Take SiGe2Sn (Pmm2). We change its strain along [100] under uniaxial stress until the volume per atom is 24.911 Å³, within 0.020 Å³. The calculations are HSE06, done in VASP 6.6.1. The catch is that runs exist for -2.4, -1.6, -0.8 and 0 % and for nothing in between.

Start with -0.8 %. The value comes out at 24.797 Å³. Right now we are too low. From physics, stretching a crystal usually gives it more volume. So the next run should use 0 %. That run gives 24.921 Å³.

That result falls inside the tolerance. The search ends here, with two runs in total. For exactly 24.911 Å³, interpolation between the runs points to about -0.065 %.